We ask at which biaxial strain in the (0001) plane the density of Si3Ge (R3m) reaches 3.073 g/cm³, within 0.010 g/cm³, and answer with PET-MAD-S 1.6 calculations in UPET 0.3.1. Runs are available at 0, +1.5, +3 and +4.5 % and at no other setting.

At 0 %, the first calculation yields 3.139 g/cm³. The value so far is too high. Since stretching a crystal usually lowers its density, the search moves to +3 %, which gives 2.998 g/cm³. From the last two runs, a linear estimate puts the target at about +1.4 %. The run at +1.5 %, the nearest available setting, returns 3.068 g/cm³. This is within the tolerance, so the search ends.